**Setting the volume per atom of InSe (rock salt) by adjusting the share of Se replaced by S**

At what share of Se replaced by S does InSe (rock salt) reach a volume per atom of 23.3 Å³, to within 0.1 Å³? Calculations with PBEsol in the unnamed plane-wave code answer this. The runs are restricted to 0, 25, 50, 75 and 100 %. No other settings can be used.

The first run, at 75 %, gives 22.6 Å³. That falls short of the target. To find out which way to go, we add a run at 100 %, and it gives 21.8 Å³. The linear estimate based on the last two results is about 53 %, so the next run is at 50 %, the nearest available setting. It gives 23.3 Å³. That is close enough to the target of 23.3 Å³, and the search stops after three runs.